**Dependence of the lattice parameter c of AlCdSbTe (R3m) on share of Al replaced by Ga**

This section finds the share of Al replaced by Ga giving AlCdSbTe (R3m) a lattice parameter c of 7.813 Å, within 0.001 Å, using PBEsol calculations in the unnamed code. The data set contains runs at 0, 33.3, 66.7 and 100 % and at no other settings.

A first calculation at 0 % gives 7.790 Å. The search started at an end of the setting range. That run gave a value below the target, so the remaining candidates all lie on one side of it. 66.7 % is next and gives 7.805 Å. The last step moved in the right direction but not far enough. The next run, at 100 %, gives 7.813 Å. This is within the tolerance, and the search ends.